We want the shortest interatomic distance of BeS (zinc blende) to come to 2.082 Å, give or take 0.002 Å, by changing the biaxial strain in the plane normal to [001]. Each run is a calculation with LDA in the unnamed plane-wave code. Only the following settings are available for runs: -3, -2, -1.5, -0.5, 0, +0.5 and +2.5 %.

At 0 %, the starting point, the result is 2.077 Å. Because stretching a crystal usually moves its atoms apart, a result that is too low points toward +0.5 %. Running at +0.5 %, we obtain 2.081 Å. That is within the tolerance, and the search is complete.